### Tuning the change in volume per atom of LaAlO3 (cubic perovskite) by pressure

To find the pressure giving LaAlO3 (cubic perovskite) a change in volume per atom of -5.3 % (tolerance 0.2 %), a series of MACE-MPA-0 calculations was run in MACE. Only the settings 3, 6, 9 and 12 GPa can be run.

The search starts at 6 GPa, with a result of -2.8 %. The result exceeds the target. A second run at 9 GPa, needed to establish the direction, yields -4.1 %. A straight line through the last two points meets the target at about 11.8 GPa, so the next run is at 12 GPa, the nearest available setting. It gives -5.3 %. This meets the target of -5.3 % within the tolerance, and the search stops here.

A complete list of the runs, in order of execution, follows.

```json
[
  {"pressure (GPa)": 6, "change in volume (%)": -2.8},
  {"pressure (GPa)": 9, "change in volume (%)": -4.1},
  {"pressure (GPa)": 12, "change in volume (%)": -5.3}
]
```